### Share of Hf replaced by Zr as a means of setting the lattice parameter a of SrHfO3 (I4/mcm)

For SrHfO3 (I4/mcm), the share of Hf replaced by Zr is sought that yields a lattice parameter a of 5.790 Å, with a tolerance of 0.001 Å. Answers are obtained from PBE calculations carried out with SIESTA. The available runs are restricted to settings of 0, 25, 50, 75 and 100 %.

A first calculation is made at 100 %, giving 5.809 Å. A result that is too high at the outermost setting leaves only one direction open. The subsequent run therefore used 75 %, for which the value was 5.804 Å.

A straight line through the last two runs reaches the target at approximately 5 %. The nearest available setting, 0 %, gives 5.783 Å. The straight line through the preceding two runs meets the target at roughly 25 %. At the nearest available setting, 25 %, the result is 5.790 Å. With this result inside the tolerance, the search is complete after four runs in total.